**Which of the crystals of space group Pm has the wanted electronic permittivity**

The task is to find, among 12 crystals of space group Pm, a crystal whose electronic permittivity is 4.53 to within 0.10. The electronic permittivity is computed with PBEsol in the unnamed plane-wave code, one crystal after another.

The minimum direct gap of every candidate is already known from previous calculations. The values are collected here:

```
candidate	minimum direct gap (eV)
ZrSi4GeN8	2.64
Ba4ClF7	6.03
Si7SnC8	1.49
HfSi4GeN8	2.89
GaAl3N4	3.48
ZrSi3Ge2N8	2.54
ScAl2GaN4	3.32
Mg4TeSe2S	1.93
Si2GeN4	3.67
Si3Ge3N8	3.30
Ga7BN8	2.18
Al7GaP8	1.73
```

Earlier results for crystals of space group Pm show that those with a larger minimum direct gap mostly have a lower electronic permittivity. We use this to decide which candidate to try next.

For Si7SnC8, the first crystal we calculate, the electronic permittivity is 7.57.

That is too high, so the next candidate has a larger minimum direct gap: Si2GeN4, with 3.67 eV. It gives 4.58.

That makes it the crystal we set out to find.